**Matching a required volume per atom within a set of crystals of space group I4/mmm**

Using the unnamed code at the PBE level, I search 9 crystals of space group I4/mmm for a volume per atom of 25.28 Å³, with a tolerance of 1.00 Å³, calculating one candidate at a time.

The mean atomic mass is already known for every candidate and is listed below.

```
candidate  mean atomic mass (u)
K2Sb                      66.65
Pd2Cl                     82.76
Pd2Re                    133.02
VSi2                      35.70
SrI3                     117.08
Hf2SnTe2                 146.18
CePd2Si2                  81.83
Be3Cd                     34.86
MgH4                       5.67
```

Among crystals of space group I4/mmm, a higher mean atomic mass has mostly gone with a larger volume per atom in earlier results, and I rely on this to choose among the candidates.

1. I start with VSi2, whose volume per atom comes out as 12.84 Å³.
2. Too low. A crystal with a higher mean atomic mass comes next, namely SrI3 at 117.08 u, which gives 38.12 Å³.
3. Drawing a straight line through the two most recent results, I place the target at a mean atomic mass of about 75.75 u. Among those left, CePd2Si2 (81.83 u) lies nearest and gives 17.75 Å³.
4. The last two results, joined by a straight line, place the target at a mean atomic mass of roughly 94.86 u. I take Pd2Cl, whose mean atomic mass of 82.76 u is closest, and obtain 18.41 Å³.

I conclude the search after four runs without finding the wanted crystal. The search rule, together with the computed values, places the required mean atomic mass between 82.76 u and 117.08 u, and none of the candidates not yet tried lies there. Of all results, the value for Pd2Cl, 18.41 Å³, came closest.